At which pressure does the mean nearest-neighbour distance of CaO (rock salt) reach 2.3729 Å, within 0.0030 Å? Calculations with HSE06 in the unnamed plane-wave code are used to answer this question. Within this study, a crystal can be computed at 0, 4, 8 and 12 GPa only.

An initial run is made at 0 GPa, and it gives 2.3990 Å. It is well established that pressure usually brings the atoms closer together. As the current result was too high, the setting 4 GPa was the sensible next choice, and it returned 2.3731 Å. The search is complete after two runs: at 4 GPa the value is 2.3731 Å, within the tolerance.